The pressure is sought at which the density of LaFeBi2O6 (R3) comes to 8.1 g/cm³ (tolerance 0.1 g/cm³). Method: PET-OMat-S in UPET 0.3.1. Runs can be made at 0, 5, 10, 15 and 20 GPa only.

At 0 GPa: 7.7 g/cm³.
So far the value is too low, and pressure raises the density. This points to 5 GPa, giving 8.1 g/cm³.
This lies within the tolerance. Done after two runs.